This search looks for the biaxial strain in the (10-10) plane at which YZnGaO4 (R3m) has a minimum direct gap of 2.68 eV, within 0.01 eV. Each run uses BLYP in VASP 6.6.1. The crystal structures were relaxed with PBEsol before these calculations. Runs are available only at -1.6, -0.8, 0, +0.8 and +1.6 %.

At 0 %, the first run gives 2.66 eV. This is too low. One run does not show which way to go, so a second run is made at +1.6 %. It gives 2.51 eV. The result moved away from the target. A run on the other side, at −1.6 %, gives 2.72 eV. A linear estimate from the last two runs puts the target near −0.99 %. The closest setting is −0.8 %, which gives 2.69 eV. This is within the tolerance of the target, so the search stops.